I want the biaxial strain in the (0001) plane at which GePbB2O6 (R-3) has a mean nearest-neighbour distance of 1.549 Å, to within 0.001 Å. To find it, I run SevenNet-0 calculations in SevenNet. For the calculations, I am limited to -3, -1.5, 0, +1.5 and +3 %.

The first run, at 0 %, gives 1.560 Å. With the value too high, I use the fact that stretching a crystal usually moves its atoms apart and pick -1.5 % next. This gives 1.554 Å. A linear estimate from the last two runs puts the target at about -2.8 %. I use the nearest setting, -3 %, and obtain 1.549 Å. I am now within the tolerance of the target and stop after three runs.